Task: find the biaxial strain in the (111) plane at which MnGaNi2 (Heusler) has a density of 7.97 g/cm³ ± 0.03 g/cm³, using MACE-MPA-0 in MACE. No setting other than 0, +1.5, +3 and +4.5 % can be run.

A first calculation at +3 % yields 7.79 g/cm³. The value so far is too low. Since stretching a crystal usually lowers its density, the next setting is +1.5 %, which gives 7.97 g/cm³. That meets the target 7.97 g/cm³ within the tolerance. Search complete after two runs.